Here we want to know what pressure brings the volume per atom of Ba2SrTi3O9 (Cmmm) to 12.05 Å³, within a tolerance of 0.05 Å³. Each step is a calculation with PBEsol using GPAW 26.7.0. For this question, the allowed settings are 0, 5, 10 and 20 GPa. A run at any other setting is not possible.

Starting at 0 GPa, the result is 12.37 Å³.

So far the value is too high. Since pressure lowers the volume per atom, the next setting should lie on the side this points to, so we try 5 GPa. It gives 12.05 Å³. Here the result matches the target of 12.05 Å³ within the tolerance, and the search ends.